The aim is to find, among 11 crystals that contain scandium, one with a linear thermal expansion coefficient at 300 K of 16.0 ×10⁻⁶/K within 0.5 ×10⁻⁶/K. Candidates are calculated one by one using PET-OMAD-S in UPET. Earlier calculations give the following values of Debye temperature for the candidates.

| candidate | elastic Debye temperature (K) |
|---|---|
| Sc4AgRh3 (Im-3m) | 305 |
| ScNiSb (half-Heusler) | 381 |
| ScAu4 (I4/m) | 220 |
| ScPt (CsCl type) | 244 |
| ScAl2N3 (P3m1) | 693 |
| Sc3HfN4 (Pm-3m) | 744 |
| ScAl3N4 (Cm) | 716 |
| Sc4SbP3 (Pm-3m) | 431 |
| ScZrRu2 (P4/mmm) | 378 |
| YSc3Ni4Bi4 (P-43m) | 306 |
| ScInCu2 (Heusler) | 328 |

In earlier results for crystals that contain scandium, crystals whose Debye temperature is higher mostly have a linear thermal expansion coefficient at 300 K that is smaller. This trend steers the search. The search starts with Sc3HfN4. Its linear thermal expansion coefficient at 300 K comes out at 7.5 ×10⁻⁶/K. The last result is short of the target, so the search moves to ScNiSb, which has a lower Debye temperature (381 K). It returns 10.8 ×10⁻⁶/K. The result lies below the target. We therefore move to a lower Debye temperature and try ScAu4 (220 K), which gives 15.9 ×10⁻⁶/K. That matches the target within the tolerance, and the search stops.